Which of these 11 crystals that contain titanium has a mean nearest-neighbour distance of 2.66 Å, within 0.03 Å? To answer that, the candidates were calculated one at a time with PBEsol in GPAW.

The mean atomic mass of every candidate was known beforehand. Here it is:

```json
[
  {"candidate": "ZrTiSnPbO6", "structure": "Imm2", "mean atomic mass (u)": 56.1},
  {"candidate": "NaTi2BiO6", "structure": "P4/mmm", "mean atomic mass (u)": 42.4},
  {"candidate": "Ti3Pd5", "structure": "P4/mmm", "mean atomic mass (u)": 84.5},
  {"candidate": "Ba2HfTiO6", "structure": "Amm2", "mean atomic mass (u)": 59.7},
  {"candidate": "Ti2Ta2Cu5Ag", "structure": "P4mm", "mean atomic mass (u)": 88.3},
  {"candidate": "TiFe2Co2Ni7", "structure": "P-4m2", "mean atomic mass (u)": 57.4},
  {"candidate": "Sr2TiBiO6", "structure": "Fm-3m", "mean atomic mass (u)": 52.8},
  {"candidate": "TiMoH", "structure": "Amm2", "mean atomic mass (u)": 48.3},
  {"candidate": "TiPdGe", "structure": "P4/nmm", "mean atomic mass (u)": 75.6},
  {"candidate": "TiSiO4", "structure": "P6_3", "mean atomic mass (u)": 23.3},
  {"candidate": "TiGe2SnO6", "structure": "P4mm", "mean atomic mass (u)": 40.8}
]
```

Earlier results for crystals that contain titanium show that those with a higher mean atomic mass mostly have a larger mean nearest-neighbour distance. That gives a sensible way to choose which candidate to try.

I started with TiPdGe, which gives 2.56 Å. The result is below the target. I therefore moved to a crystal with a higher mean atomic mass, namely Ti3Pd5 (84.5 u), which gives 2.65 Å. This is close enough to the target of 2.66 Å, so the search ends here, after two runs.